At what pressure does the mean nearest-neighbour distance of NbCoO4 (Cmmm) come to 1.8769 Å, to within 0.0020 Å? I looked for it with PBEsol, run in VASP. The runs are limited to 0, 5, 10 and 15 GPa.

Starting at 0 GPa, I got 1.9071 Å. Right now the value is too high. Since pressure usually brings the atoms closer together, I moved to 5 GPa. The value there is 1.8913 Å.

From the last two runs, a linear estimate gives about 9.6 GPa. The closest available choice is 10 GPa. The result there is 1.8773 Å. That is close enough to the target of 1.8769 Å, and I stopped there.